### Exercise: a search through crystals of space group P31m for a chosen band gap

The task is to find, among 12 crystals of space group P31m, a crystal whose band gap is 2.36 eV within 0.09 eV. We use HSE06@PBE in GPAW 26.7.0 and calculate one candidate after the other. Before these calculations, all structures were relaxed with r2SCAN.

For every candidate, the mean atomic mass is known in advance. Here are the values:

\begin{tabular}{lr}
\hline
candidate & mean atomic mass (u) \\
\hline
Zn6Cd6TeSe2S9 & 68.37 \\
MgCd5SeS5 & 68.80 \\
Zn2CdHg3Se3S3 & 98.17 \\
Zn6Te5Se & 92.44 \\
Cd3Te2S & 104.08 \\
Al2Ga3InN6 & 38.50 \\
Mg5ZnTe6 & 79.38 \\
Al3Ga2InN6 & 34.94 \\
Mg3Zn5CdSe9 & 67.94 \\
Zn6P3I2Br & 68.24 \\
AlGa3In2N6 & 45.82 \\
Zn6Te5S & 88.53 \\
\hline
\end{tabular}

Among crystals of space group P31m, earlier results show the band gap mostly falling as the mean atomic mass rises: a higher mean atomic mass usually means a smaller band gap. This guides the search.

1. Starting with Zn2CdHg3Se3S3, we get a band gap of 1.08 eV.
2. Since we are below the target, we move to a lower mean atomic mass and try Mg3Zn5CdSe9, with a mean atomic mass of 67.94 u. This gives 2.37 eV.

That meets the target of 2.36 eV within the tolerance, so this is the crystal we wanted.